For ZnTe (zinc blende), we search for the thickness of a film with (110) faces that brings the band gap to 3.1 eV. A result within 0.1 eV counts as a match. The method is HSE06@PBE, and the program is GPAW 26.7.0. The relaxation of the structures was done beforehand, with PBE. Only the following settings are possible for the runs: 4.4, 8.7, 13.1 and 17.5 Å.

We start at 17.5 Å. The result is 2.2 eV. The search started at one end of the range, and the result was too low. That leaves only the settings on one side. I chose 13.1 Å for the next run. The result was 2.3 eV. The last change was in the right direction. It was not enough, so we go on to 8.7 Å. This gives 2.5 eV. The result moved toward the target but fell short. We take a further step, to 4.4 Å, and get 3.1 eV. This is within the tolerance, and the search is finished.